Goal: a minimum direct gap of 1.71 eV for Ge4TeSe2S (Pm), within 0.01 eV, by varying the biaxial strain in the (001) plane. All runs use PBE0@PBE in GPAW 26.7.0. Before these calculations, each structure was relaxed with rev-vdW-DF2. Runs are possible only at -2, -1, 0, +1 and +2 %.

The search starts at 0 % with a result of 1.77 eV. To find the direction from a result that is too high, a second run is made at -2 %, giving 1.65 eV. Drawing a straight line through the last two runs puts the target at about -1.0 %. The run at -1 %, nearest to it, gives 1.71 eV. With this result inside the tolerance, the search for 1.71 eV is complete.